The aim is to find the pressure at which MgGeO3 (R-3) reaches an elastic constant C33 of 289.3 GPa, to within 3.0 GPa. We use PET-OMAD-S calculations, run in UPET. We can only run the calculation at 0, 4, 8 and 12 GPa.

We start at 0 GPa, which gives 272.6 GPa.

A first run at the outermost setting gave a value that was too low. The only way to go from there is toward the other end, so we tried 8 GPa next and got 310.4 GPa.

The linear estimate from the last two runs is about 3.5 GPa. The nearest setting we can use is 4 GPa, and it gives 289.8 GPa.

This is close enough to the target of 289.3 GPa, and the search ends after three runs.